### GeFe2O4 (spinel): the biaxial strain in the (001) plane required for a given density

For GeFe2O4 (spinel), the biaxial strain in the (001) plane was sought at which the density equals 5.342 g/cm³, within 0.009 g/cm³. The answer was obtained from PBE calculations in the unnamed code. No runs can be made at settings other than 0, +1.2, +2.4 and +3.6 %.

The first run, at 0 %, gave 5.461 g/cm³. So far the value is too high. The next setting, +1.2 %, was picked on the side indicated by the fact that stretching a crystal usually lowers its density, and it gave 5.400 g/cm³. A straight line through the last two results gives about +2.3 % for the target. The nearest available setting is +2.4 %, which gave 5.340 g/cm³. The search was finished after three runs: at +2.4 %, 5.340 g/cm³ was obtained, which meets the target of 5.342 g/cm³.

All runs described above are listed below in the order in which they were made.

| strain (%) | density (g/cm³) |
|---|---|
| 0 | 5.461 |
| 1.2 | 5.400 |
| 2.4 | 5.340 |